There are 12 gold-doped crystals to choose from, and the goal is a substitution energy of 2.237 eV within 0.100 eV. Candidates are calculated in turn with PET-OMat-S in UPET 0.3.1.

Here is the change in volume per atom of each candidate, taken from earlier calculations:

```json
[
  {"candidate": "PdPt3Si2", "crystal structure": "C222", "defect": "Au-doped, cell of 24 atoms", "change in volume (%)": 1.048},
  {"candidate": "CoSi2", "crystal structure": "R-3m", "defect": "Au-doped, −1% biaxial strain in the (111) plane, cell of 24 atoms", "change in volume (%)": 3.096},
  {"candidate": "ZrCd2", "crystal structure": "cubic Laves", "defect": "Au-doped, cell of 24 atoms", "change in volume (%)": -0.690},
  {"candidate": "Pt2SiGe", "crystal structure": "Pm", "defect": "Au-doped, cell of 32 atoms", "change in volume (%)": 0.921},
  {"candidate": "PtSi", "crystal structure": "Pnma", "defect": "Au-doped, cell of 32 atoms", "change in volume (%)": 0.901},
  {"candidate": "Mg2ZnO3", "crystal structure": "P2/m", "defect": "Au-doped, cell of 48 atoms", "change in volume (%)": 2.063},
  {"candidate": "Li6ZnCd", "crystal structure": "R-3m", "defect": "Au-doped, cell of 32 atoms", "change in volume (%)": -1.620},
  {"candidate": "SmCu4Ag", "crystal structure": "F-43m", "defect": "Au-doped, cell of 24 atoms", "change in volume (%)": -0.171},
  {"candidate": "CdSiP2", "crystal structure": "I-42d", "defect": "Au-doped, cell of 40 atoms", "change in volume (%)": -0.747},
  {"candidate": "CuPt7", "crystal structure": "Fm-3m", "defect": "Au-doped, cell of 32 atoms", "change in volume (%)": 0.541},
  {"candidate": "AlAg", "crystal structure": "R-3m", "defect": "Au-doped, cell of 32 atoms", "change in volume (%)": -0.137},
  {"candidate": "Si", "crystal structure": "diamond", "defect": "Au-doped, cell of 54 atoms", "change in volume (%)": 0.386}
]
```

In earlier results for gold-doped crystals, the change in volume per atom and the substitution energy mostly rise together. A larger change in volume per atom therefore points to a higher substitution energy, and that guides the choice.

I started with Au-doped Li6ZnCd and got a substitution energy of -1.238 eV.

Too low. The next candidate is Au-doped Mg2ZnO3, whose change in volume per atom is larger at 2.063 %, and it gives 4.869 eV.

A linear estimate from the last two points places the target near a change in volume per atom of 0.476 %. The nearest candidate left is Au-doped CuPt7 (0.541 %), which gives 0.522 eV.

A straight line through the last two results puts the target at a change in volume per atom of about 1.141 %. Of the remaining candidates, Au-doped PdPt3Si2 comes closest with 1.048 %, and it gives 1.217 eV.

The closest we got was 1.217 eV for Au-doped PdPt3Si2. Based on the computed values and the rule the search followed, the change in volume per atom we are looking for should lie between 1.048 % and 2.063 %. There is no untried candidate in that range, so the search stops here.